**On the biaxial strain in the (0001) plane required for a given volume per atom of WSe2 (P6_3/mmc)**

This problem asks for the biaxial strain in the (0001) plane that brings the volume per atom of WSe2 (P6_3/mmc) to 20.61 Å³, within 0.06 Å³. Each run is a PBE+D3(BJ) calculation in GPAW. Only the settings 0, +1.2, +2.4 and +3.6 % are available for the runs.

The initial calculation at 0 % yields 19.80 Å³.

With the value too low, the choice of the next setting follows from physics: stretching a crystal usually gives it more volume. The run at +2.4 % gives 20.58 Å³. This is within the tolerance, and the search ends here.